**Finding the pressure that gives ZnCu2SnO4 (P-3m1) a chosen density**

For ZnCu2SnO4 (P-3m1), the pressure is varied until the density reaches 6.12 g/cm³ within 0.02 g/cm³, with each run calculated by rigid-ion Morse in LAMMPS. At settings other than 0, 2, 4 and 8 GPa, no runs could be done.

We start at 0 GPa, which gives 5.90 g/cm³. Up to this point the value was too low. It is known that pressure raises the density, so the search moved to 2 GPa and obtained 6.01 g/cm³. A linear estimate based on the last two runs points to about 4.0 GPa. We therefore run at 4 GPa, the closest available setting, and obtain 6.11 g/cm³. This is within the tolerance, so the search ended after three runs.